## The ionisation energy of films with (11-20) faces that contain sulfur compared with a target value

Which of 11 films with (11-20) faces that contain sulfur has an ionisation energy of 6.85 eV, within 0.09 eV? The ionisation energy is calculated with HSE06@PBE in GPAW, one candidate at a time. All structures were first relaxed with PBEsol. Only then were the listed properties calculated, with a different method. Previous calculations provide the band gap of each candidate. They are listed in the table below.

```
candidate,crystal structure,film,band gap (eV)
BaPbS2(11-20),R-3m,6.5 Å,1.24
MgCdS2(11-20),P3m1,4.1 Å,3.91
ZnGaPS(11-20),R3m,7.6 Å,2.85
MgZnCd2S4(11-20),P3m1,4.0 Å,3.82
InTlS2(11-20),R-3m,5.8 Å,1.60
CdZnS2(11-20),R3m,3.9 Å,3.44
GeSnSeS(11-20),R3m,8.0 Å,1.24
NaBiSeS(11-20),R3m,8.2 Å,2.30
Pb3TeSeS(11-20),P3m1,4.3 Å,2.07
Mg3TeSeS(11-20),P3m1,6.4 Å,3.15
KBiS2(11-20),R-3m,8.2 Å,2.71
```

Earlier data on films with (11-20) faces that contain sulfur show a tendency that helps here. Those with a larger band gap mostly also have a higher ionisation energy, and the next candidate is chosen accordingly. The first calculation, for BaPbS2(11-20), gives an ionisation energy of 3.99 eV. That is too low, so the next candidate has a larger band gap: MgZnCd2S4(11-20), with 3.82 eV. It gives 7.07 eV. A straight line through the last two results puts the target at a band gap of about 3.64 eV. Of the candidates left, CdZnS2(11-20) comes nearest (3.44 eV), and it gives 6.80 eV. With this result the search is complete, and this is the crystal that was looked for.